To pin down the pressure at which La2AlAs3 (P-6m2) had a mean nearest-neighbour distance of 2.890 Å, within 0.001 Å, a series of PBEsol runs was made in GPAW 26.7.0. Only a fixed set of settings was available for the simulations: 0, 0.5, 1, 1.5 and 2 GPa.

At 0 GPa, the starting point, the result was 2.904 Å. With the current value too high, the search drew on a basic fact: pressure usually brings the atoms closer together. Following it, the next run was made at 0.5 GPa and gave 2.897 Å.

A linear estimate from the last two runs put the target near 1.00 GPa, so the run was made at 1 GPa, the closest setting available. It gave 2.890 Å. With that, the target of 2.890 Å was met, and the search stopped.